Among 12 crystals of 5 elements, we look for one with a formation energy of −3.0152 eV/atom, to within 0.1000 eV/atom. Candidates are calculated one after another with LDA in VASP 6.6.1. The table gives the mean nearest-neighbour distance of the candidates, taken from earlier calculations.

| candidate | structure | mean nearest-neighbour distance (Å) |
|---|---|---|
| Sc2AlGa2InN6 | C2 | 2.0875 |
| RbZnCO3F | P-6m2 | 1.7039 |
| SrLiZrNbO6 | F-43m | 2.1582 |
| Mg2ZrSnS2O4 | I4/m | 2.2405 |
| Zn5CdTe2Se3S | Cm | 2.4280 |
| AlTlCu2SeS3 | P1 | 2.3011 |
| AlIn4BBi4P2 | C222 | 2.5121 |
| Sr4ZrTiMn2O12 | I4/mmm | 2.0394 |
| NbGa4Fe2WGe4 | I-42m | 2.5049 |
| ZrHf2Si2SnO12 | C2 | 1.7533 |
| Ba3VGa3Si2O14 | P321 | 1.8386 |
| Ba4Cr2WMoO12 | I4/mmm | 2.0947 |

For crystals of 5 elements, earlier results indicate that the formation energy is mostly higher where the mean nearest-neighbour distance is larger. The choice of candidates follows this trend.

First candidate: Ba4Cr2WMoO12, with −2.8613 eV/atom.

Too high, so a smaller mean nearest-neighbour distance is chosen: Sr4ZrTiMn2O12, at 2.0394 Å. Result: −3.1133 eV/atom.

This is the crystal that was looked for. The search took two runs.